## Screening of crystals of two elements by maximum zone-centre phonon frequency without LO shift

Task: among 8 crystals of two elements, find one with a maximum zone-centre phonon frequency without LO shift of 372.5 cm⁻¹ ± 10.0 cm⁻¹. Candidates are calculated one by one with CHGNet 0.3.0 in the chgnet package. Values of mean nearest-neighbour distance for the candidates are known from earlier calculations and are given in the following table.

```
candidate   structure  mean nearest-neighbour distance (Å)
InCd          WC type                                 3.27
SnO2           P6_222                                 1.96
Si5Ge3           Cmm2                                 2.39
YAs         rock salt                                 2.91
FePd3      Cu3Au type                                 2.74
AlPt3      Cu3Au type                                 2.78
IrRu          WC type                                 2.69
Si5Ge            Imm2                                 2.38
```

Among crystals of two elements, earlier results indicate that a larger mean nearest-neighbour distance mostly goes with a lower maximum zone-centre phonon frequency without LO shift. The choice of candidates was guided by this.

Starting with YAs, a maximum zone-centre phonon frequency without LO shift of 108.1 cm⁻¹ is obtained. The value falls short of the target. A smaller mean nearest-neighbour distance is chosen, that of Si5Ge3 (2.39 Å), giving 377.4 cm⁻¹. This crystal is the one sought, and the search ends here.